# A search of films with (11-20) faces for a given ionisation energy

Among 10 films with (11-20) faces, one is to be found whose ionisation energy equals 5.58 eV within a tolerance of 0.10 eV. The candidates are calculated one after another, with PBE in SIESTA.

Earlier calculations provide the band gap for every candidate, as given in the following table.

```
candidate          crystal structure                   film  band gap (eV)
Y2Se2S(11-20)                  P-6m2                  8.8 Å            0.7
Li2TaNbO6(11-20)                 R-3                  5.2 Å            3.5
ZnHg2SeS2(11-20)                P3m1                  4.2 Å            2.0
Na3Li3Bi2(11-20)               P-6m2                 10.4 Å            0.4
MgZn4S5(11-20)                   R3m                  3.9 Å            3.5
Hg5Te2Se2S(11-20)                R3m                  9.0 Å            1.0
Si2GeSn(11-20)                   R3m        4.1 Å, H-capped            2.0
CsKO(11-20)                        –  8 Å, K at the surface            0.8
LaAlO3(11-20)                   R-3c                 10.8 Å            3.8
Ga3In2As5(11-20)                 R3m                  8.4 Å            1.1
```

Among films with (11-20) faces, a larger band gap has mostly been found to go with a higher ionisation energy. The choice of candidates is guided accordingly. The search is begun with LaAlO3(11-20), for which 6.10 eV is obtained. As the result is too high, MgZn4S5(11-20) is taken next, its band gap of 3.5 eV being smaller. The calculation gives 6.25 eV. The rule of thumb is not followed by MgZn4S5(11-20), whose result lies further from the target. Factors other than the band gap must therefore play a part, and the search is continued. Since the result exceeds the target, the next candidate should have a smaller band gap. ZnHg2SeS2(11-20) is chosen (2.0 eV), and 5.61 eV is obtained. The crystal sought has thus been found, after three runs.